# A crystal with the wanted elastic constant C11 among crystals that contain zirconium

Question: which of 11 crystals that contain zirconium reaches an elastic constant C11 of 533 GPa, to within 10 GPa? Candidates are run one after another with PBEsol in the unnamed plane-wave code.

Earlier calculations have already provided the formation energy for all candidates. They are:

```
candidate   structure  formation energy (eV/atom)
ZrHfTi2N4       I-4m2                       -1.87
Zr5Sn3       P6_3/mcm                       -0.65
ZrTaNb2N4        P4mm                       -1.33
ZrPd7As2       I4/mmm                       -0.56
ZrH2           I4/mmm                       -0.67
Ba2ZrTiO6      P4/mmm                       -3.29
ZrTiGe          P-62m                       -0.83
ZrTiCo2Bi2      P-4m2                       -0.41
ZrTi2VN4       P4/mmm                       -1.66
Zr2RuB       P6_3/mmc                       -0.23
ZrVN2          P4/mmm                       -1.40
```

Since earlier results for crystals that contain zirconium show a higher formation energy mostly going with a lower elastic constant C11, the search follows that pattern when choosing candidates.

We start with ZrH2, which gives 242 GPa.

The result is below the target, so the next candidate should have a lower formation energy. ZrHfTi2N4, with -1.87 eV/atom, comes out at 601 GPa.

The last two results, joined by a straight line, point to a formation energy near -1.64 eV/atom. Of the remaining crystals, ZrTi2VN4 fits best (-1.66 eV/atom). Its result is 528 GPa.

That matches the target of 533 GPa, so the search ends here.